## Searching among films with (001) faces for a target surface energy

The question here is which of 11 films with (001) faces has a surface energy of 0.42 J/m², within 0.07 J/m². The surface energy is calculated for one candidate at a time with MACE-MPA-0+D3(BJ) in MACE.

From earlier calculations, the mean nearest-neighbour distance is available for every candidate. These values appear in the table that follows.

| candidate | crystal structure | film | mean nearest-neighbour distance (Å) |
|---|---|---|---|
| AgCl(001) | rock salt | 8.4 Å | 2.75 |
| TaInO4(001) | P2/c | 10.4 Å | 1.96 |
| LiMgN(001) | Pnma | 5.0 Å | 1.99 |
| ScAlO3(001) | C2/m | 6.4 Å | 1.93 |
| Al2Ga2SiO8(001) | C2/m | 22.5 Å | 1.81 |
| NaSbO2(001) | C2/c | 8.7 Å | 2.06 |
| Na2S(001) | Pnma | 12.5 Å | 2.71 |
| InSe(001) | Pnnm | 10.3 Å | 2.62 |
| YTaO4(001) | P2_1 | 5.4 Å | 2.03 |
| KCl(001) | rock salt | 18.7 Å | 3.14 |
| TaAs2(001) | C2/m | 20.2 Å | 2.59 |

As earlier results for films with (001) faces show, those with a larger mean nearest-neighbour distance tend to have a lower surface energy, which serves as a guide in choosing candidates.

The first candidate is YTaO4(001), with a surface energy of 2.23 J/m². Since the value is too high, a crystal with a larger mean nearest-neighbour distance is chosen next. This is KCl(001), with 3.14 Å, and it gives 0.24 J/m². Next comes Na2S(001), chosen for its smaller mean nearest-neighbour distance of 2.71 Å because the last result was too low, and it yields 0.69 J/m². With the value too high, AgCl(001) follows, having a larger mean nearest-neighbour distance of 2.75 Å. It gives 0.37 J/m². Since the result is close enough to the target of 0.42 J/m², this is the crystal sought, found after four runs.